Elastic constant C44 as a selection criterion for crystals that contain zinc

Which of 11 crystals that contain zinc has an elastic constant C44 of 40 GPa, within 2 GPa? The elastic constant C44 is calculated with PET-OMat-S in UPET, one candidate at a time. Earlier calculations have already determined the volume per atom of each candidate. These values are listed here.

\begin{tabular}{lrr}
\hline
candidate & structure & volume per atom (Å³) \\
\hline
ErZn & CsCl type & 22.097 \\
Zn3Hg3SeS5 & P3m1 & 24.016 \\
BaZn3Ga & I4mm & 22.764 \\
Mg5Zn3Se7S & R3m & 25.186 \\
Zn3BeS4 & P-43m & 18.644 \\
Th2Zn & I4/mcm & 27.157 \\
ZnRu2Sn & P4/mmm & 15.329 \\
ZnAu3 & Cu3Au type & 17.179 \\
ZnPb2SeS2 & P-3m1 & 24.074 \\
Zn5FeTe6 & P3m1 & 29.509 \\
ZnCdO2 & P4/mmm & 12.155 \\
\hline
\end{tabular}

For crystals that contain zinc, earlier results suggest that a larger volume per atom usually comes with a lower elastic constant C44, so the choice follows that trend.

1. The search begins with Mg5Zn3Se7S, and the result is 16 GPa.
2. The last value is too low. Choosing a smaller volume per atom leads to Zn3BeS4, with a volume per atom of 18.644 Å³, which gives 52 GPa.
3. Linear estimate from the last two results: the target should lie at a volume per atom near 20.825 Å³. The closest remaining candidate is ErZn, with 22.097 Å³. Its result is 41 GPa.

This matches the target of 40 GPa within the tolerance. The crystal sought has been found.